At which strain along [010] under uniaxial stress does the volume per atom of ZrHf2NiSi4 (Pm) come to 16.28 Å³, within 0.01 Å³? The question is addressed by calculations with MACE-MPA-0, carried out in MACE 0.3.16. Calculations are available only at -1, 0, +1 and +2 %, so the question can be answered only for these settings.

The search begins at 0 %, where the result is 16.21 Å³. As the result is too low and stretching a crystal usually gives it more volume, the search moves to +1 %. That run gives 16.25 Å³. A linear estimate based on the last two results gives about +1.8 %. At +2 %, the nearest available setting, the value is 16.28 Å³. With this value inside the tolerance, no further runs are needed.